Which of 10 crystals that contain tin has a minimum direct gap of 1.857 eV, within 0.080 eV? The minimum direct gap is calculated with PBE in GPAW with local orbitals for one candidate at a time. The mean atomic mass of each candidate is already known and is listed below.

```
candidate         structure  mean atomic mass (u)
WSnO5                    Pm                  54.6
SnPbO3     cubic perovskite                  74.8
Si5SnC6                  Cm                  27.6
Ge2SnSe3                 Cm                  83.5
ZrTiSn2O6              Amm2                  47.3
SnPb2SeS2              P3m1                 112.7
HfSnO4               I4_1md                  60.2
SnSiO4                 Fmmm                  35.1
SiSn3O8                 R-3                  42.7
HfSi2SnO8                C2                  40.1
```

Earlier results for crystals that contain tin show that those with a higher mean atomic mass mostly have a smaller minimum direct gap. This relation guides the choice among the candidates. The first candidate is HfSi2SnO8, whose minimum direct gap comes out as 3.398 eV. Too high a result calls for a higher mean atomic mass. The choice falls on Ge2SnSe3, whose mean atomic mass is 83.5 u, and it gives 0.192 eV. The last two results, joined by a straight line, point to a mean atomic mass of about 61.0 u. The next candidate is HfSnO4, whose mean atomic mass of 60.2 u comes closest, and it gives 1.911 eV. This crystal is therefore the one sought, and the search ends.